Finding the biaxial strain in the (0001) plane that gives InCuO2 (P6_3/mmc) a chosen density

We want the density of InCuO2 (P6_3/mmc) to come to 6.237 g/cm³, within 0.020 g/cm³, and ask which biaxial strain in the (0001) plane achieves this. The answer comes from r2SCAN+D3(BJ) calculations in the unnamed code. The choice is restricted to 0, +1.2, +2.4 and +3.6 %, since these are the only settings at which a run can be made.

At 0 %, the starting point, the result is 6.452 g/cm³. So far the value is too high. Physics gives a clear hint here: stretching a crystal usually lowers its density. Following that hint, we move to +2.4 % and obtain 6.247 g/cm³. This is within the tolerance, and the search ends here after two runs.